For Li2NbBiO6 (R-3), we searched for the pressure at which the minimum direct gap equals 1.51 eV to within 0.01 eV, using PBEsol as implemented in SIESTA. All structures were taken from an earlier relaxation with PBE. Only the settings 0, 2, 4, 6 and 8 GPa are accessible in these calculations.

Starting at 0 GPa, we obtain 1.44 eV. Because the first run was made at an extreme setting and its value came out too low, the search can move in one direction only. With 4 GPa, the result is 1.58 eV. Fitting a straight line to the last two points gives an estimate of about 2.0 GPa. The next run is at the nearest available setting, 2 GPa, and gives 1.51 eV. The result falls within the tolerance, which completes the search after three runs.